Search for the pressure that gives CdNiO4 (Amm2) a target lattice parameter a

The question is at which pressure the lattice parameter a of CdNiO4 (Amm2) reaches 3.69 Å, within 0.01 Å. Calculations with PBE+D3(BJ) in VASP answer it. Calculations can be performed at 0, 5, 10 and 15 GPa and at no other setting.

A first run at 10 GPa gives 3.66 Å. The current value is too low. It is known that pressure usually shortens the lattice parameters. The next setting is chosen on that basis. The run uses 5 GPa. It gives 3.67 Å. The result moved toward the target but did not reach it. So the search continues to 0 GPa. It gives 3.69 Å. The target of 3.69 Å is met within the tolerance. The search stops here.